The search covers 11 crystals that contain indium, of which one with a band gap of 2.9 eV, to within 0.1 eV, is required. Each candidate is calculated individually with B3PW91 in PySCF. These calculations start from structures that had already been relaxed with r2SCAN. For each candidate, the mean atomic mass is already available and is listed below.

\begin{tabular}{lr}
\hline
candidate & mean atomic mass (u) \\
\hline
In2AsP (P3m1) & 83.9 \\
AlGaIn2N4 (P-4m2) & 47.8 \\
In2SbAs (P3m1) & 106.6 \\
Ga3InAs4 (Amm2) & 78.0 \\
AlGaIn2As4 (P-4m2) & 78.3 \\
In4As3P (Amm2) & 89.4 \\
ScInN2 (Pmn2\_1) & 46.9 \\
AlGaIn2P4 (P-4m2) & 56.3 \\
In2AsP (Cm) & 83.9 \\
AlGaIn2Sb4 (P-4m2) & 101.7 \\
AlInSbP (Pmm2) & 73.6 \\
\hline
\end{tabular}

The choice is guided by a trend in earlier results for crystals that contain indium: those with a higher mean atomic mass mostly show a smaller band gap. The search begins with In2SbAs, whose band gap is calculated to be 0.0 eV. Since the value falls short of the target, the next candidate should have a lower mean atomic mass. The choice falls on ScInN2 (46.9 u), which gives 2.9 eV. The result matches the target of 2.9 eV, so this crystal is the one sought.